In this exercise we ask at which thickness of a film with (110) faces the mean nearest-neighbour distance of LaSe (rock salt) reaches 2.953 Å, within 0.001 Å. We answer the question with PBEsol calculations in VASP 6.6.1. Only 6.4, 8.5, 10.6 and 12.8 Å are available as settings for the runs, and any answer must be chosen from among them.

Our first run is at 6.4 Å, and it comes out at 2.940 Å. Run one took an extreme setting and fell short. Settings on one side are all that is left. Trying 8.5 Å gives 2.945 Å.

The result improved but did not reach the target, so we continue to 10.6 Å, where the calculation gives 2.953 Å. This meets the target of 2.953 Å within the tolerance, and the search is complete.

For reference, all of these runs are collected in the following table in the order they were made.

```
thickness (Å)  mean nearest-neighbour distance (Å)
6.4                                          2.940
8.5                                          2.945
10.6                                         2.953
```